**Crystals that contain zirconium: selection by formation energy**

Among 9 crystals that contain zirconium, we look for one with a formation energy of -1.903 eV/atom ± 0.070 eV/atom. Candidates are calculated one by one with PBEsol in VASP.

Known mean nearest-neighbour distances of the candidates, from earlier calculations:

| candidate | structure | mean nearest-neighbour distance (Å) |
|---|---|---|
| ZrHfGe2O8 | Amm2 | 1.94 |
| Zr7HfN8 | P2/m | 2.26 |
| ZrTiSnPbO6 | R3m | 2.03 |
| ZrWSi3Ge | Amm2 | 2.70 |
| Zr2AlSi2 | Immm | 2.57 |
| Zr3Pd5 | P4/mmm | 2.77 |
| Zr3MoN4 | Cmmm | 2.24 |
| Zr2N2O | Cc | 2.06 |
| ZrHf2Al3Ni3 | Amm2 | 2.54 |

Earlier results for crystals that contain zirconium show that those with a larger mean nearest-neighbour distance mostly have a higher formation energy. This guides the choice.

The search starts with ZrWSi3Ge, which gives -0.359 eV/atom.

Too high, so next a crystal with a smaller mean nearest-neighbour distance: Zr2N2O, at 2.06 Å. It gives -2.198 eV/atom.

A linear estimate puts the target at a mean nearest-neighbour distance of about 2.16 Å. Zr3MoN4, at 2.24 Å, is the nearest remaining candidate and gives -1.572 eV/atom.

All three runs are done, and none gives the wanted crystal. By the search rule and the results, its mean nearest-neighbour distance should be between 2.06 Å and 2.24 Å, but no untried candidate falls there. The closest result was -2.198 eV/atom, for Zr2N2O.